The search covers 9 films with (001) faces, looking for one with an ionisation energy of 5.70 eV, within 0.05 eV. Each candidate is calculated separately with PBEsol in ABINIT.

The table shows the mean nearest-neighbour distance for every candidate, taken from earlier calculations.

```
candidate,crystal structure,film,mean nearest-neighbour distance (Å)
Ti3S2O4(001),–,"7 Å, S at the surface",2.01
AlPO4(001),P2_1,4.5 Å,1.57
TlI(001),–,"8 Å, Tl at the surface",3.13
RbI(001),–,"8 Å, Rb at the surface",3.55
CsI(001),–,"8 Å, Cs at the surface",3.75
KI(001),–,"8 Å, K at the surface",3.38
Ti3Se2O4(001),–,"7 Å, Se at the surface",2.03
TiO2(001),–,"7 Å, O at the surface",1.92
LiI(001),rock salt,11.8 Å,2.84
```

The search is guided by earlier results for films with (001) faces, in which a larger mean nearest-neighbour distance usually came with a lower ionisation energy. For RbI(001), the first candidate, the result is 5.63 eV. The value falls short, which calls for a smaller mean nearest-neighbour distance. Next comes KI(001), with 3.38 Å, and it yields 5.71 eV. That is close enough to the target to end the search, after two runs, with this crystal.